We are looking for a crystal with a formation energy of −3.415 eV/atom, give or take 0.050 eV/atom, among 11 crystals that contain oxygen. Each candidate is calculated in turn with LDA, using the unnamed plane-wave code. From earlier work, the volume per atom of each candidate is as follows.

```
candidate                  volume per atom (Å³)
Ba2ScZrO6 (Fm-3m)                        14.068
Hf3NbO8 (Cmmm)                           10.297
BaSiO3 (cubic perovskite)                10.487
Ti3NbO8 (Cmmm)                            9.126
SiPbO3 (cubic perovskite)                 9.905
NbGe3O8 (Cmmm)                            9.241
SrSiO3 (cubic perovskite)                 9.470
NbSi3O8 (Cmmm)                            8.506
Ba2ScTiO6 (Fm-3m)                        12.969
Ba2ScHfO6 (Fm-3m)                        13.934
Ba2ScSnO6 (Fm-3m)                        13.745
```

Among crystals that contain oxygen, a larger volume per atom has mostly gone with a lower formation energy in earlier results. The search uses this as a guide.

The first candidate is SrSiO3, and its formation energy comes out as −3.219 eV/atom.

That is too high, so a crystal with a larger volume per atom is next: BaSiO3, whose volume per atom is 10.487 Å³. It gives −2.979 eV/atom.

BaSiO3 went the wrong way, contrary to the rule of thumb. Clearly volume per atom does not settle the matter on its own, and we carry on. As the result is above the target, the next candidate should have a larger volume per atom. Ba2ScTiO6, at 12.969 Å³, comes out at −3.361 eV/atom.

The last two results, joined by a straight line, point to a volume per atom of about 13.320 Å³. Running Ba2ScSnO6 (13.745 Å³), the nearest remaining, gives −2.892 eV/atom.

Against expectation, Ba2ScSnO6 lands further from the target. Volume per atom is evidently not the only factor, and the search continues. Since that is too high, Ba2ScZrO6 is run next for its larger volume per atom (14.068 Å³). It gives −3.406 eV/atom.

This crystal meets the target of −3.415 eV/atom, so no further candidates need checking.